To find the strain along [11-20] under uniaxial stress at which NaInO2 (R-3m) attains a uniaxial stress of 1.974 GPa, within 0.400 GPa, we performed a series of PBEsol calculations with VASP 6.6.1. Since runs are possible only at -2, -1, +1 and +2 %, the answer is restricted to these values.

At +2 %, the initial run gives 3.582 GPa. It is known that more stretching needs more tensile stress. As the current result was too high, this pointed to +1 % as the next setting, and the run there gave 1.839 GPa. This is close enough to the target of 1.974 GPa to fall within the tolerance, which ended the search.